## Pressure needed for a given lattice parameter c in SrZrAl2O6 (I-42m)

Calculations with PBEsol, run in Quantum ESPRESSO 7.5, were used to find the pressure that brings the lattice parameter c of SrZrAl2O6 (I-42m) to 7.4772 Å, allowing a deviation of 0.0030 Å. Calculations for this entry are available only at 0, 2.5, 5 and 10 GPa.

Starting at 0 GPa, the calculation gives 7.4945 Å. Given that pressure usually shortens the lattice parameters, a result that is too high calls for a move toward 5 GPa. The run there gives 7.4599 Å. Taking a straight line through the previous two runs, the target falls at about 2.5 GPa, and the closest setting that can be used, 2.5 GPa, produces 7.4774 Å. The result lies within the allowed deviation from the target, so the search ends after three runs.